Among 11 crystals of space group I4/mmm, we want the one that reaches a density of 10.1 g/cm³, within 0.3 g/cm³. We compute the density with MACE-MPA-0 in MACE, one crystal after another. Here is the mean atomic mass for all the candidates, known before we begin:

```
candidate      mean atomic mass (u)
Ba4HfTi2SnO12                    57
MnAl2Ni3                         47
TaCo3                            89
YFe2B2                           44
Au                              197
Ga2InC2                          56
Ca2GeO4                          31
Mo                               96
HfMo3N4                          65
Sr3Al2O6                         38
HfAl8Co4                         48
```

Here the mean atomic mass helps us. For crystals of space group I4/mmm, earlier results show that a higher mean atomic mass mostly means a higher density, so we pick candidates accordingly.

First up is TaCo3. It comes out at 12.0 g/cm³. The result is above the target, so we go for a lower mean atomic mass. With HfMo3N4, at 65 u, we get 10.0 g/cm³. This crystal meets 10.1 g/cm³, and we need to look no further.